## Maximum gap near the Fermi level across point defects in crystals that contain gallium: locating a wanted value

We look for a crystal among 14 point defects in crystals that contain gallium with a maximum gap near the Fermi level of 0.26 eV, to within 0.05 eV. Each candidate is calculated separately, using r2SCAN in VASP 6.6.1.

For each candidate, the distance to the site's neighbours is already available from earlier calculations. The values are as follows.

| candidate | crystal structure | defect | mean distance to neighbours (Å) |
|---|---|---|---|
| GaAgO2 | R-3m | Au-doped, cell of 28 atoms | 2.046 |
| AlGaAsP | Pmm2 | 12.5% Se | 2.550 |
| Al2Ga3InN6 | P3m1 | Hg-doped, cell of 48 atoms | 2.212 |
| ScGa5N6 | R3 | P-doped, cell of 24 atoms | 2.253 |
| AlGaInSb3 | Cm | Mg-doped, cell of 24 atoms | 2.777 |
| AlGaIn2N4 | I-4 | Ge-doped, cell of 32 atoms | 1.895 |
| AlGaIn2Sb4 | P-4m2 | Si-doped, cell of 32 atoms | 2.654 |
| Al3GaSb4 | R3m | Si-doped, cell of 32 atoms | 2.465 |
| Al2Ga3As4P | R3m | 6.25% S | 2.463 |
| Li3AlGa2O6 | C2/m | Ni-doped, cell of 48 atoms | 2.194 |
| AlGa2InAs4 | Pm | Hg-doped, cell of 32 atoms | 2.620 |
| Ga2AsP | P-4m2 | 25% Hg | 2.589 |
| Al2Ga3As2P3 | Cm | Ge-doped, cell of 30 atoms | 2.446 |
| GaAlN2 | P3m1 | Pb-doped, cell of 36 atoms | 2.241 |

In earlier results for point defects in crystals that contain gallium, the maximum gap near the Fermi level has mostly been smaller where the distance to the site's neighbours is larger, so the distance to the site's neighbours serves as a guide for picking candidates.

For the first candidate, Au-doped GaAgO2, the calculation gives 1.03 eV. The result is above the target. We move to a crystal with a larger distance to the site's neighbours, Ge-doped Al2Ga3As2P3 at 2.446 Å, and obtain 1.47 eV. The result for Ge-doped Al2Ga3As2P3 does not follow the rule of thumb and moves away from the target. We keep in mind that the distance to the site's neighbours is not the only factor and go on. Since the value is too high, we pick Si-doped AlGaIn2Sb4, whose distance to the site's neighbours is larger at 2.654 Å. The calculation gives 0.26 eV. That settles it after three runs: this crystal is the one we were looking for.